The task is to find the pressure that gives CsLuC2O6 (C2/c) a volume per atom of 12.6 Å³ within 0.2 Å³. Each run is a PBEsol calculation in GPAW. The set of possible settings is fixed: 0, 5, 10 and 20 GPa.

At 0 GPa, the first calculation gives 15.0 Å³. So far the value is too high. The next setting follows from the fact that pressure lowers the volume per atom, which points to 5 GPa. Its result is 12.7 Å³. That meets the target within the tolerance, and the search ends there.